Finding the biaxial strain in the (001) plane that gives TiNb2Mo5 (Cm) a chosen mean nearest-neighbour distance

At which biaxial strain in the (001) plane does the mean nearest-neighbour distance of TiNb2Mo5 (Cm) reach 2.681 Å, within 0.003 Å? Calculations with MACE-MPA-0 in MACE answer this. Calculations are available only at the following settings: -2.4, -1.6, -0.8 and 0 %.

The search begins at 0 %, where the result is 2.734 Å. The value so far is too high. Since stretching a crystal usually moves its atoms apart, the next setting should lie on the side this indicates, so we try -1.6 %. It gives 2.707 Å. The change was in the right direction but not large enough. So we move further, to -2.4 %, which gives 2.682 Å. The search therefore ends after three runs, since the result is within the tolerance.